Mg8SeS7 (P3m1): strain along [1-100] under uniaxial stress required for a given uniaxial stress

Problem: at which strain along [1-100] under uniaxial stress does the uniaxial stress of Mg8SeS7 (P3m1) reach −0.302 GPa, within 0.050 GPa? Calculations with SevenNet-l3i5 in SevenNet answer this. Runs can be carried out at -1, -0.5, +0.5 and +1 % and at no other setting.

The first run, at +0.5 %, gives 0.273 GPa. The current result is too high. It is known that more stretching needs more tensile stress. The search therefore moves to −0.5 %, which yields −0.269 GPa. The result lies within the tolerance, and the search stops here, after two runs.